Our question concerns Mn2InNi4Sb (R-3m): for which biaxial strain in the (0001) plane is its density equal to 8.65 g/cm³, within a tolerance of 0.01 g/cm³? We answer it by calculation, using VASP with PBE. The calculations can be carried out only at the following settings: -0.5, 0, +0.5 and +1 %.

At +0.5 %, the calculated value is 8.60 g/cm³. Our result is too low, and we use what is known to decide the next step. As stretching a crystal usually lowers its density, the appropriate setting is 0 %. With it we obtain 8.66 g/cm³. This lies within the tolerance, and we stop the search at this point.